The target is a minimum direct gap of 0.89 eV, with a tolerance of 0.03 eV, and the candidates are 8 crystals of space group P3m1. Their minimum direct gap is calculated one by one with rev-vdW-DF2 in CP2K 2026.2. Earlier calculations give the formation energy for each candidate, as shown in the following table.

| candidate | formation energy (eV/atom) |
|---|---|
| MgHgTe2 | -0.450 |
| AlGaBN3 | -0.454 |
| GeBi3SbS7 | -0.433 |
| ZnCdSe2 | -0.604 |
| W2SeS3 | -0.889 |
| GeBi3SbTe7 | -0.204 |
| GeBi3SbSe7 | -0.351 |
| WMoSe3S | -0.699 |

Among crystals of space group P3m1, earlier results show that those with a higher formation energy mostly have a smaller minimum direct gap. This trend guided the choice of candidates.

The first candidate is W2SeS3, and its minimum direct gap comes out as 1.36 eV.

With the result too high, ZnCdSe2 is chosen next for its higher formation energy of -0.604 eV/atom. It gives 0.47 eV.

By a linear estimate from the last two runs, the target lies at a formation energy of about -0.738 eV/atom. The calculation for the nearest remaining candidate, WMoSe3S with -0.699 eV/atom, gives 0.90 eV.

This crystal therefore meets the target of 0.89 eV, and no further candidates need to be examined.